**Screening crystals that contain sulfur by minimum direct gap**

This search goes through 10 crystals that contain sulfur to find one with a minimum direct gap of 2.834 eV within 0.080 eV. Candidates are calculated one by one using rSCAN in GPAW 26.7.0. Before running these calculations, we relaxed all structures with PBEsol. For every candidate, the mean atomic mass is known beforehand and listed here.

```
candidate         mean atomic mass (u)
Zn3Se2S (Cmc2_1)                    64
Mg3ZnS4 (Pm-3m)                     33
Zn2CdS3 (P3m1)                      57
Sb3AsS3 (R3m)                       77
RuS2 (Pnnm)                         55
Al2S3 (R-3c)                        30
Na2Be3S4 (P-6m2)                    22
In2S3 (R-3c)                        65
Cd2HgSeS2 (Imm2)                    95
Cd4SeS3 (P3m1)                      78
```

Among crystals that contain sulfur, a higher mean atomic mass mostly goes with a smaller minimum direct gap, according to earlier results. That helps us decide which candidate to try.

Our first candidate, RuS2, gives a minimum direct gap of 1.520 eV. Since the result is too low, the next candidate should have a lower mean atomic mass. We take Na2Be3S4 (22 u) and get 2.781 eV. This crystal meets the target of 2.834 eV within the tolerance, so we stop after two runs.